## Search among films that contain indium for a prescribed electron affinity

Target: an electron affinity of 3.78 eV within 0.02 eV, among 9 films that contain indium. Each candidate was calculated individually with HSE03 using VASP. Atomic positions and cell parameters were taken from earlier relaxations with PBEsol. The candidates and their band gaps, as obtained in earlier calculations, are as follows.

```
candidate          crystal structure                    film  band gap (eV)
InAs(110)                          –  9 Å, As at the surface          1.361
ScAlInN3(11-20)                 P3m1                   9.4 Å          1.081
GaInAs2(11-20)                   R3m                  10.4 Å          1.203
AlIn2Sb2As(11-20)               P3m1                   4.4 Å          1.821
AlGaInP3(11-20)                 P3m1                   4.0 Å          2.490
In3SbAsP(010)                   Imm2                   4.4 Å          1.523
In3Sb2P(010)                    Imm2                   6.7 Å          0.691
In2SbAs(110)                       –  9 Å, Sb at the surface          1.109
GaIn2As3(100)                  I-4m2                   4.2 Å          1.680
```

The choice of candidates relied on earlier results for films that contain indium, in which the electron affinity is mostly smaller where the band gap is larger.

First, GaInAs2(11-20) was calculated. The result is 3.96 eV. Since the value exceeds the target, In3SbAsP(010) was taken next because of its larger band gap of 1.523 eV. The result is 3.53 eV. A straight line through the last two points reaches the target at a band gap of about 1.337 eV. Among the candidates not yet calculated, InAs(110) (1.361 eV) is closest and yields 3.81 eV. The search ended without a match. From the results obtained and the selection rule, the target crystal is expected to have a band gap between 1.361 eV and 1.523 eV, but none of the untried candidates falls in this interval. The closest value was obtained for InAs(110), at 3.81 eV.